The aim here is to find the pressure at which ZnO (zinc blende) has a Debye temperature of 355.5 K, within 1.0 K. The calculations use PBEsol in Quantum ESPRESSO 7.5. The available runs cover 0, 1.5, 3 and 6 GPa, and nothing in between or beyond.

The search begins at 3 GPa, with a result of 370.4 K.

That is too high, and one run doesn't show which way to go, so a second run follows at 1.5 GPa. It gives 377.8 K.

From the last two runs, a linear estimate gives roughly 6.0 GPa. The next run is at 6 GPa, the nearest available, and gives 355.6 K.

This is close enough to the target of 355.5 K, and the search ends after three runs.